To find which of 9 crystals of two elements reaches a maximum zone-centre phonon frequency without LO shift of 1196.0 cm⁻¹ to within 20.0 cm⁻¹, candidates were calculated in turn using RPBE as implemented in SIESTA. The table below lists the candidates together with their mean nearest-neighbour distance, taken from earlier calculations.

```json
[
  {"candidate": "NbAl2 (P6/mmm)", "mean nearest-neighbour distance (Å)": 2.68},
  {"candidate": "InN (wurtzite)", "mean nearest-neighbour distance (Å)": 2.22},
  {"candidate": "SiO2 (P6_3/mmc)", "mean nearest-neighbour distance (Å)": 1.63},
  {"candidate": "Si3Sn (P-3m1)", "mean nearest-neighbour distance (Å)": 2.45},
  {"candidate": "Al2Co (I4/mmm)", "mean nearest-neighbour distance (Å)": 2.52},
  {"candidate": "CdTe (zinc blende)", "mean nearest-neighbour distance (Å)": 2.93},
  {"candidate": "LaP (rock salt)", "mean nearest-neighbour distance (Å)": 3.05},
  {"candidate": "ScB2 (P6/mmm)", "mean nearest-neighbour distance (Å)": 2.06},
  {"candidate": "TaMo7 (C2/m)", "mean nearest-neighbour distance (Å)": 2.75}
]
```

Among crystals of two elements, a larger mean nearest-neighbour distance has in earlier results mostly gone with a lower maximum zone-centre phonon frequency without LO shift, which served as a guide in choosing the next candidate. The first candidate is InN, whose maximum zone-centre phonon frequency without LO shift comes out as 515.0 cm⁻¹. Since the value falls short of the target, the next candidate is SiO2, whose mean nearest-neighbour distance is smaller at 1.63 Å. Its result is 1199.5 cm⁻¹. This crystal is therefore the one that was sought, and the search ended there.